At which strain along [001] under uniaxial stress does the density of Sc3InN4 (Cmmm) reach 5.330 g/cm³, within 0.006 g/cm³? Calculations with PBE in Quantum ESPRESSO 7.5 answer this. Only the settings -2, -1, 0, +1 and +2 % are available for runs.

At +1 %, the first run yields 5.318 g/cm³. The current result is too low. Because stretching a crystal usually lowers its density, the search turned to -1 %, which gave 5.380 g/cm³.

The target falls between the values at -1 % and +1 %. A run at 0 %, in between, gives 5.349 g/cm³. No setting meets the target of 5.330 g/cm³. It falls between the results for 0 % and +1 %, which are neighbours. Both miss the tolerance. +1 % comes closest, at 5.318 g/cm³. Linear interpolation places the target near +0.6 %.